### Selecting a crystal from crystals of space group P4/mmm that contain oxygen by its mean nearest-neighbour distance

In this protocol the mean nearest-neighbour distance of 9 crystals of space group P4/mmm that contain oxygen is calculated one crystal after the other with PBE in the unnamed plane-wave code until one of them reaches 2.119 Å within 0.008 Å. Already available for every candidate is the mean atomic mass, listed in the following table.

| candidate | mean atomic mass (u) |
|---|---|
| Ba2HfPbO6 | 75.63 |
| TiNbPb2O6 | 65.12 |
| SrZrFe2O6 | 38.65 |
| Hf3TiO8 | 59.28 |
| Li2ZnSeO | 34.85 |
| NbSn2BiO6 | 63.53 |
| LaYTi2O6 | 41.95 |
| Sr2NbSnO6 | 48.29 |
| Na2TiMoO6 | 28.58 |

In earlier results for crystals of space group P4/mmm that contain oxygen, those with a higher mean atomic mass have mostly shown a larger mean nearest-neighbour distance too, and the selection of candidates relies on this. For Ba2HfPbO6, with which the search opens, the result is 2.288 Å. This is too high, so the next candidate should have a lower mean atomic mass. We choose LaYTi2O6, whose mean atomic mass is 41.95 u, and obtain 2.119 Å. This crystal thus meets the target within the tolerance, which concludes the search after two runs.